We ask at which pressure the lattice parameter a of SiC2N4 (Pn-3m) reaches 6.653 Å, within 0.004 Å, and answer this with calculations using PBEsol in SIESTA. Only the settings 0, 1, 2, 3 and 4 GPa enter the calculations, so the answer must come from among them.

At 0 GPa, the first calculation yields 6.735 Å. The current result is too high, and pressure usually shortens the lattice parameters. The next run therefore uses 1 GPa and yields 6.713 Å. A straight line through the last two runs reaches the target at about 3.7 GPa. The nearest available setting is 4 GPa, and it gives 6.653 Å. With this result inside the tolerance, the search concludes.

All of these runs appear in the following table, in the order in which they were carried out.

| pressure (GPa) | a (Å) |
|---|---|
| 0 | 6.735 |
| 1 | 6.713 |
| 4 | 6.653 |